### Exercise: the biaxial strain in the (0001) plane that gives Mo4Se7S (P3m1) a chosen minimum direct gap

At what biaxial strain in the (0001) plane is the minimum direct gap of Mo4Se7S (P3m1) equal to 1.12 eV, within 0.02 eV? We answer with PBE+D3(BJ) runs in GPAW. Only the settings -1.6, -0.8, 0, +0.8 and +1.6 % can be used for runs.

The first run, at +1.6 %, gives 0.82 eV.

Result of the first run: too low, at the end of the range. Hence the search continues on the one remaining side, with 0 %, which gives 0.98 eV.

A linear estimate gives about -1.40 %. The nearest setting that can be run is -1.6 %. It gives 1.16 eV.

The results at -1.6 % and 0 % bracket the target. The next run is at -0.8 %, in between, and gives 1.07 eV.

The search ends without a match: -1.6 % and -0.8 % are neighbouring settings whose results bracket 1.12 eV, yet both miss the tolerance. Closest is -1.6 % (1.16 eV). Linear interpolation places 1.12 eV at about -1.24 %.